Locating a crystal with a set band gap among crystals of space group Cmc2_1

Task: find which of 12 crystals of space group Cmc2_1 has a band gap of 1.70 eV, within 0.09 eV. The band gap is calculated for one candidate at a time with PBEsol in GPAW 26.7.0. Table of mean nearest-neighbour distances for all candidates, taken from earlier calculations:

| candidate | mean nearest-neighbour distance (Å) |
|---|---|
| CsLaCdN2 | 2.4342 |
| Al3As2P | 2.4009 |
| MgGeO2 | 1.9439 |
| Al2InN3 | 1.9396 |
| MnTe | 2.6505 |
| Pd3PtSi4 | 2.4319 |
| MnS | 2.3169 |
| Ti2N2O | 1.8448 |
| B2O3 | 1.4285 |
| BaSrCuP2 | 2.6131 |
| MnSe | 2.4583 |
| Zn2CdO3 | 2.0036 |

For crystals of space group Cmc2_1, earlier results link a larger mean nearest-neighbour distance to a mostly smaller band gap. The next candidate is chosen on that basis. B2O3 is calculated first and gives 8.44 eV. Above target. The next candidate, BaSrCuP2, has a larger mean nearest-neighbour distance of 2.6131 Å and returns 0.00 eV. The last two results, joined by a straight line, point to a mean nearest-neighbour distance of roughly 2.3745 Å. Next: Al3As2P (2.4009 Å), result 1.70 eV. This is the crystal that was looked for, and the search ends.